The goal is a strain normal to the plane of 0.8 % for Ru (hcp), with a tolerance of 0.1 %. We vary the biaxial strain in the (10-10) plane and calculate each case with GFN1-xTB in tblite. Not every setting can be computed. The runs are limited to -1.5, -0.75, +0.75 and +1.5 %.

The search begins at +0.75 %, and this run gives −0.4 %.

Here the result is too low. Since a crystal that is stretched in a plane usually gets thinner across it, we can tell where to look rather than guess. The next run uses −1.5 %, and it yields 0.8 %.

This meets the target of 0.8 % within the tolerance. The search took two runs.